# CaZnSn2Se4 (P4mm): setting the volume per atom by varying the pressure

The aim is to find the pressure that brings the volume per atom of CaZnSn2Se4 (P4mm) to 25.12 Å³, with a tolerance of 0.10 Å³. Runs were done with rev-vdW-DF2 in VASP. It should be kept in mind that calculations are possible at 0, 1, 2 and 4 GPa and at no other settings.

Starting at 0 GPa, the result is 25.89 Å³. The value so far is too high. Since pressure lowers the volume per atom, the next run uses 2 GPa, which gives 24.54 Å³. A straight line through the last two runs reaches the target at about 1.1 GPa. The nearest available setting is 1 GPa, which gives 25.16 Å³. That lies within the tolerance, and no further runs were needed.